Matching a wanted formation energy within crystals of space group C2/m

This section looks for a formation energy of -0.35 eV/atom, within 0.05 eV/atom, among 14 crystals of space group C2/m. We compute the formation energy of each candidate separately, with PBE+D3(BJ) in GPAW.

The volume per atom of each candidate is known from earlier calculations. The values are listed below.

```
candidate,volume per atom (Å³)
HfPtSe2S2,21.1
NbS2Cl2,21.1
Mg2ZnCl6,21.7
VSn2Se4S2,22.4
ZrPtSe2S2,20.9
LiGaCl4,20.9
NbPtSe4,21.3
TiSnSe4,23.2
TaTe2,25.0
AgBiCl4,27.5
TiPtSe4,20.7
InTe,30.2
Bi4AsSe4Br,28.4
HfNbSe4,22.2
```

In earlier results for crystals of space group C2/m, the volume per atom and the formation energy mostly rise together. A larger volume per atom thus points to a higher formation energy. This guides the choice.

LiGaCl4 is calculated first. It gives -1.47 eV/atom.

The value falls short of the target. A larger volume per atom is called for. Bi4AsSe4Br has 28.4 Å³ and gives -0.32 eV/atom.

This crystal meets the target of -0.35 eV/atom. No more candidates need testing.